Target: a lattice parameter a of 4.0858 Å for Sr2ZrO4 (I4/mmm), within 0.0050 Å. The setting varied is pressure, and each run is carried out with rigid-ion Morse in LAMMPS. Calculations can be carried out only at 0, 4, 8 and 12 GPa, so any answer is restricted to these settings.

A first calculation at 12 GPa returns 4.0305 Å. At this point the result is too low. It is known that pressure usually shortens the lattice parameters, so the search moves to 4 GPa, obtaining 4.0890 Å. This meets the target of 4.0858 Å within the tolerance, which concludes the search.